Which biaxial strain in the (0001) plane brings the band gap of AlGa2As2P (P3m1) to 1.45 eV, within 0.02 eV, was established by successive G0W0@PBE calculations with VASP. The atomic positions and cell shapes had been optimized beforehand with PBE. Calculations are available only at -1, -0.5, 0, +0.5 and +1 %, so the search is confined to these settings.

The search begins at 0 %, where the value is 1.50 eV. Since the value exceeds the target and one run gives no indication of direction, the next calculation is placed at -1 %, yielding 1.62 eV. A linear estimate based on the two most recent runs places the target near +0.42 %, so the next calculation is made at +0.5 %, the closest available setting. It yields 1.42 eV. The search thus closes without a match. The results at 0 % and +0.5 % lie on either side of the target of 1.45 eV, with +0.5 % the nearer at 1.42 eV, but neither is within the tolerance. Joining the two results by a straight line puts the target at approximately +0.31 %.

The following table gathers all of the runs described above, arranged in the order in which they were made.

| strain (%) | band gap (eV) |
|---|---|
| 0 | 1.50 |
| -1 | 1.62 |
| 0.5 | 1.42 |